To find the strain along [11-20] under uniaxial stress that brings the uniaxial stress of TaWSe2S2 (P3m1) to −2.40 GPa, within a tolerance of 0.30 GPa, a sequence of PBE+D3(BJ) calculations was run with VASP 6.6.1. In practice this question can only be addressed at -1.5, -0.75, +0.75 and +1.5 %, since these are the only settings at which runs are possible.

Starting at −1.5 %, one obtains −2.96 GPa.

The result so far was too low, and since more stretching needs more tensile stress, the next run used −0.75 %, which gave −1.44 GPa. The search ended without a suitable setting. The target of −2.40 GPa lies between the results for −1.5 % and −0.75 %, which are neighbours among the available settings, but neither falls within the tolerance. The closer of the two is −1.5 %, with −2.96 GPa, and a straight line between the two results reaches the target at about −1.22 %.